Adjusting the biaxial strain in its plane to set the mean nearest-neighbour distance of Ta3TeS5 (single layer)

The search concerned Ta3TeS5 (single layer): at which biaxial strain in its plane would its mean nearest-neighbour distance be 2.482 Å, within 0.001 Å? It was carried out with PET-OMat-S in UPET 0.3.1. No settings other than 0, +1, +2 and +4 % could be used for the runs.

The search began at +1 %, where the value came out at 2.478 Å.

The current result was too low. As stretching a crystal usually moves its atoms apart, the setting was moved to +2 %, where the value came out at 2.482 Å.

With this value inside the tolerance, the search was complete after two runs.